The aim is to find, among 13 crystals that contain gallium, one with a bulk modulus of 90 GPa within 7 GPa. Candidates are calculated one by one using SevenNet-l3i5 in SevenNet.

The candidates and their mean nearest-neighbour distance, as found in earlier calculations, are as follows.

| candidate | mean nearest-neighbour distance (Å) |
|---|---|
| Y2ScGaN4 (I4/mmm) | 2.32 |
| Ga7As5N2 (R3m) | 2.25 |
| Rb8NbGaO8 (C2/m) | 2.29 |
| GaNi2Bi (Pmc2_1) | 2.50 |
| Ga4P3N (P-43m) | 2.18 |
| LuAlGa2O6 (Cm) | 1.87 |
| NbGaO4 (P2_1/c) | 2.03 |
| GaNiAgPd (Cm) | 2.67 |
| Zn6Al3GaO12 (Cm) | 1.95 |
| AlGaIn3N5 (Cm) | 2.01 |
| Sc2GaInSe6 (R3) | 2.59 |
| GaPd3BiS2 (R-3m) | 2.53 |
| Sc2AlGaN4 (Cm) | 2.12 |

The search draws on a trend seen in earlier results for crystals that contain gallium, where a larger mean nearest-neighbour distance mostly comes with a lower bulk modulus.

First, Sc2GaInSe6 is calculated, giving 36 GPa. The last result is short of the target, so the search moves to Y2ScGaN4, which has a smaller mean nearest-neighbour distance (2.32 Å). It returns 171 GPa. From the last two results, a linear estimate places the target at about 2.48 Å in mean nearest-neighbour distance. Among those left, GaNi2Bi is nearest, with 2.50 Å, and returns 87 GPa. This is the crystal the search was looking for, so it ends here.